I want to find the pressure at which AlB3N4 (Imm2) has a volume per atom of 10.04 Å³, to within 0.04 Å³. The runs use PET-OMat-S+D3(BJ) in UPET 0.3.1. The calculations can be set up at 0, 0.5, 1, 1.5 and 2 GPa, and at no other settings.

The first run, at 0 GPa, gives 10.62 Å³. So far the result is too high. It is known that pressure lowers the volume per atom. That points to 1 GPa as the next setting, and it gives 10.22 Å³. A linear estimate from the last two points puts the target near 1.45 GPa. I run at 1.5 GPa, the closest setting, and get 10.04 Å³. That is close enough to the target of 10.04 Å³, and the search stops after three runs.